The question here is at which pressure the lattice parameter a of ZrHf (WC type) reaches 3.151 Å, within 0.003 Å. We answer it with PBEsol calculations in VASP 6.6.1. The settings available for a run are 0, 1.5, 3, 4.5 and 6 GPa, and nothing in between.

Our first setting is 0 GPa, which gives 3.168 Å. So far the value is too high, and pressure usually shortens the lattice parameters. That points to 1.5 GPa as the next setting, and it gives 3.152 Å. That is close enough to 3.151 Å, and the search ends after two runs.